## Volume per atom of TaVSiC (R3m) as a function of biaxial strain in the (0001) plane

The task for TaVSiC (R3m) is to find the biaxial strain in the (0001) plane that brings its volume per atom to 12.81 Å³, within 0.02 Å³, using PBE calculations in VASP. Available settings for the runs: -1.2, 0, +1.2 and +2.4 %, and no others.

A first run is made at +2.4 % and gives 13.24 Å³. Current result is too high, and stretching a crystal usually gives it more volume. That points to +1.2 %, which comes out at 13.11 Å³. From the last two runs, a linear estimate gives roughly -1.6 %. The closest setting that can be run is -1.2 %, and it yields 12.82 Å³. That is within tolerance, so the search stops here.